The search is for a crystal among 10 crystals of space group I4/mmm whose mean nearest-neighbour distance is 2.58 Å within 0.02 Å. Calculations with N12 in VASP are done for one candidate at a time. The mean atomic mass is already known for every candidate and is listed below.

| candidate | mean atomic mass (u) |
|---|---|
| Au3Pd | 174.3 |
| W2Mo3 | 131.1 |
| InCuPd2 | 97.8 |
| Ta2Mo3 | 129.9 |
| NbPd7 | 104.7 |
| Nb2Mo3 | 94.7 |
| Sb2SeO2 | 70.9 |
| SrMnBi2 | 140.1 |
| As2SeO2 | 52.2 |
| InNi2Cu | 73.9 |

Among crystals of space group I4/mmm, mean atomic mass and mean nearest-neighbour distance mostly rise together according to earlier results. This trend was used to pick the next candidate.

A first calculation for Nb2Mo3 yields 2.73 Å. Too high a value is obtained, so the search moves to a lower mean atomic mass. Sb2SeO2, at 70.9 u, gives 2.41 Å. A straight line through the last two results puts the target at a mean atomic mass of about 83.5 u. Of the remaining candidates, InNi2Cu comes nearest (73.9 u), and it gives 2.59 Å. The search therefore stops here, since this is the crystal that was sought.